Which of 10 crystals that contain bismuth had a longitudinal speed of sound of 3.53 km/s, within 0.09 km/s? To find out, we calculated the longitudinal speed of sound of one candidate at a time, using SevenNet-0 in SevenNet. The mean nearest-neighbour distance of each candidate was already known from earlier calculations. We listed these values in the table below.

| candidate | structure | mean nearest-neighbour distance (Å) |
|---|---|---|
| SrCaBi | I4/mmm | 3.28 |
| TlBiF4 | P-42_1m | 2.32 |
| Ti2RuBiO6 | R3 | 2.03 |
| Y2ScBiO6 | R3 | 2.20 |
| InBi | zinc blende | 2.97 |
| Sc2PdPtBi2 | R3m | 2.81 |
| Ni2BiSb | P-6m2 | 2.58 |
| ScFeBi2O6 | R3 | 2.09 |
| LiScBi2O7 | C2 | 2.05 |
| Th2BiPTe2 | P-4m2 | 3.17 |

Our choice was guided by earlier results for crystals that contain bismuth. In those, a larger mean nearest-neighbour distance had mostly come with a lower longitudinal speed of sound.

As the first candidate we took SrCaBi. The result was 2.70 km/s.

Too low. We moved to a crystal with a smaller mean nearest-neighbour distance and chose Sc2PdPtBi2, at 2.81 Å. Its result was 3.49 km/s.

Its result fell within the tolerance of the target, and we ended the search after two runs.